Calculations with WC in SIESTA are used to find the share of Ga replaced by Al at which the volume per atom of GaN (wurtzite) equals 11.51 Å³ to within 0.05 Å³. Runs can only be made at the following settings: 0, 33.3, 50, 83.3 and 100 %.

A first run at 100 % gives a value of 10.55 Å³.

Setting 83.3 % was chosen next. The first run, at the end of the available range, had given a value below the target, which leaves only settings on one side. The run with 83.3 % gives 10.72 Å³.

Fitting a straight line to the last two results puts the target near 6 %. A run at 0 %, the nearest available setting, yields 11.52 Å³.

This agrees with the target within tolerance, which ends the search.